This report tracks a search for the thickness of a film with (010) faces that brings the mean nearest-neighbour distance of Zn2CdHgS4 (Cm) to 2.30 Å within 0.01 Å, using PET-MAD-S 1.6 in UPET. At present, runs can be done only at 3.9, 5.9, 7.9 and 9.9 Å.

The first run, at 7.9 Å, gives 2.34 Å.

The value is too high, but a single run cannot tell which way to move. At 5.9 Å we get 2.33 Å.

Still short of the target after a step in the right direction. The next run, at 3.9 Å, gives 2.31 Å.

This is close enough to the target, and the search ends after three runs.